# Finding the share of Al replaced by Ge at which SrAl4 (I4/mmm) reaches a target lattice parameter a

We determine at what share of Al replaced by Ge the lattice parameter a of SrAl4 (I4/mmm) comes to 4.4252 Å within a tolerance of 0.0010 Å. The calculations are carried out with PBEsol in GPAW 26.7.0. The setup permits computations at 0, 2.78, 5 and 12.5 %, and no further settings are included in the series.

A first calculation at 5 % gives a value of 4.4348 Å.

This value is too high, and since a single run does not show which way to go, a second run is made at 0 %. It gives 4.4173 Å.

Drawing a straight line through the two most recent results, we estimate that the target is reached near 2.3 %. We therefore run at 2.78 %, the closest available setting, and obtain 4.4247 Å.

With this value inside the tolerance, the search is complete after three runs.